To find a crystal among 11 crystals of space group R-3m with a mean nearest-neighbour distance of 2.9451 Å, within 0.0300 Å, the candidates were calculated one by one with SevenNet-0, using SevenNet.

The following table lists the known mean atomic mass of each candidate.

```
candidate	mean atomic mass (u)
Hf4C3O	95.7
CoIrRu2Si8	56.5
PbSnS2	97.5
Li4GaIn2As	50.3
NaAlO2	20.5
CuCrO2	36.9
SnCN2	39.7
Hf4WC5	95.8
Ti3Zn2O8	31.0
Fe2NiCu	58.5
Zr2SN	57.1
```

For crystals of space group R-3m, a higher mean atomic mass had mostly coincided with a larger mean nearest-neighbour distance in earlier results, so candidates were selected with this in mind.

The calculation for Zr2SN, the first candidate, gave 2.4006 Å. To bring the value up, the search moved to a higher mean atomic mass: Hf4C3O, with 95.7 u, gave 2.2552 Å. The calculation for Hf4C3O did not follow the rule of thumb and led away from the target, so the mean atomic mass was not the only factor. Further candidates were then tried. To bring the value up, the search moved to a higher mean atomic mass: PbSnS2, with 97.5 u, gave 2.9562 Å. This crystal met the target within the tolerance, which concluded the search after three runs.